For IrBi (zinc blende), I determine with PBE calculations in the unnamed code the volume per atom at which the pressure comes to -2.8 GPa within 0.6 GPa. Only the settings 24.147, 27.045, 27.709, 28.286, 29.44, 30.883 and 31.749 Å³ could be computed, so the answer has to be chosen from among them.

The initial run at 27.045 Å³ gives a value of 6.5 GPa.

At this point my result was too high. It is known that a smaller volume means a higher pressure, so the next setting I chose was 29.44 Å³, and it yielded -1.6 GPa.

I continue in the same direction to 30.883 Å³, as the previous step was too short. It gives -4.8 GPa.

The search ended without a match. Between the adjacent settings 29.44 Å³ and 30.883 Å³, the result passes through -2.8 GPa, but neither run falls within the tolerance. Of the two, 29.44 Å³ comes closest with -1.6 GPa. Interpolating linearly, I estimate that the target corresponds to about 29.98 Å³.